Our question concerns Mg2C (antifluorite): which strain along [001] under uniaxial stress yields an effective electron mass of 0.206 mₑ within 0.003 mₑ? We proceed by running LDA calculations in CP2K 2026.2. Since calculations could be done at -3.6, -2.4, -1.2 and 0 % only, the question must be answered among these values.

Starting at 0 %, we find 0.199 mₑ.

−1.2 % comes next, because the first run sat at an extreme of the range and fell short. It gives 0.206 mₑ.

The result is therefore acceptable and no further runs are needed.